Calculations with PET-OMat-S in UPET are used to determine the biaxial strain in the (11-20) plane at which Bi (R-3m) attains a maximum zone-centre phonon frequency without LO shift of 107.3 cm⁻¹, to within 0.9 cm⁻¹. Runs are possible at no settings other than -1.6, -0.8, 0, +0.8 and +1.6 %, so the question can be answered only to within the spacing of this set.

The first run, at 0 %, gives 95.0 cm⁻¹. The value so far lies below the target, but one run alone does not reveal the direction in which to move, so a second is made at -1.6 %, giving 107.0 cm⁻¹. That is close enough to 107.3 cm⁻¹, so no further run is needed.